**Finding the strain along [100] under uniaxial stress at which Sn2SeS (P4/mmm) reaches a target transverse strain**

Using PBE in VASP, we search for the strain along [100] under uniaxial stress at which the transverse strain of Sn2SeS (P4/mmm) equals -0.553 % within 0.050 %. You can only run the calculation at the following settings: -1.6, -0.8, +0.8 and +1.6 %.

We start at -1.6 % and get 0.515 %. At this point the result is too high, and a crystal that is stretched in one direction usually shrinks across it. The search therefore continues with -0.8 %, which yields 0.233 %.

Drawing a straight line through the last two results, we expect the target at about +1.43 %. We run at the closest available setting, +1.6 %, and get -0.552 %. This is within the tolerance, so the search ends here.

The table gives the complete set of runs described above, from first to last.

```
strain (%),transverse strain (%)
-1.6,0.515
-0.8,0.233
1.6,-0.552
```